Among 10 crystals of space group Cm that contain sulfur, one with a Young's modulus of 58 GPa, within 3 GPa, is sought. Calculations use PBE in VASP, one candidate per run. For each candidate, the mean nearest-neighbour distance is available from earlier calculations. The values are as follows.

| candidate | mean nearest-neighbour distance (Å) |
|---|---|
| Cd4TeSe2S | 2.6537 |
| Zn4TeS3 | 2.4012 |
| ZnBe3TeSe2S | 2.2567 |
| Zn3Be3Se2S4 | 2.1895 |
| Cd3TeSeS | 2.6424 |
| Zn2CdHgS4 | 2.4136 |
| La4S5O | 2.6825 |
| SnPb2SeS2 | 2.8781 |
| Cd3HgSe2S2 | 2.6126 |
| GeSnS2 | 2.6076 |

The choice is guided by earlier results for crystals of space group Cm that contain sulfur: where the mean nearest-neighbour distance is larger, the Young's modulus is mostly lower.

The search starts with La4S5O: Young's modulus is 63 GPa. The result is above target. Next is SnPb2SeS2, with a larger mean nearest-neighbour distance of 2.8781 Å, giving 57 GPa. That meets the target within the tolerance. This crystal is the one sought, and the search ends here.